# Selecting one of the crystals of space group Amm2 by its formation energy

Which of 14 crystals of space group Amm2 has a formation energy of -0.64 eV/atom, within 0.10 eV/atom? To answer this, I calculated the formation energy of one candidate after another with PBEsol in the unnamed plane-wave code.

The mean nearest-neighbour distance of each candidate is known from earlier calculations and is listed below.

```json
[
  {"candidate": "AgGaS2", "mean nearest-neighbour distance (Å)": 2.432},
  {"candidate": "ScVPb2O6", "mean nearest-neighbour distance (Å)": 1.949},
  {"candidate": "MoSnO5", "mean nearest-neighbour distance (Å)": 1.889},
  {"candidate": "AlWSe3S", "mean nearest-neighbour distance (Å)": 2.388},
  {"candidate": "Mg14AlGa", "mean nearest-neighbour distance (Å)": 3.062},
  {"candidate": "Sr2Zn5Pt5", "mean nearest-neighbour distance (Å)": 2.642},
  {"candidate": "Al2In2As3P", "mean nearest-neighbour distance (Å)": 2.471},
  {"candidate": "Ba2ZrTiO6", "mean nearest-neighbour distance (Å)": 2.117},
  {"candidate": "Ba2ZrGeO6", "mean nearest-neighbour distance (Å)": 2.088},
  {"candidate": "Co2CuAg3Sn2", "mean nearest-neighbour distance (Å)": 2.641},
  {"candidate": "Al2In2BiAs3", "mean nearest-neighbour distance (Å)": 2.556},
  {"candidate": "Au2SiSbP", "mean nearest-neighbour distance (Å)": 2.417},
  {"candidate": "HfTa3CN3", "mean nearest-neighbour distance (Å)": 2.183},
  {"candidate": "Ni2Pd4Si3", "mean nearest-neighbour distance (Å)": 2.362}
]
```

To choose among the candidates, I relied on earlier results for crystals of space group Amm2: in these, the formation energy is mostly higher where the mean nearest-neighbour distance is larger.

1. For the first candidate, Mg14AlGa, the calculation gives -0.01 eV/atom.
2. To bring the result down, I turned to Sr2Zn5Pt5, which has a smaller mean nearest-neighbour distance of 2.642 Å. Its result is -0.61 eV/atom.

The search therefore ends here, with this crystal as the one sought.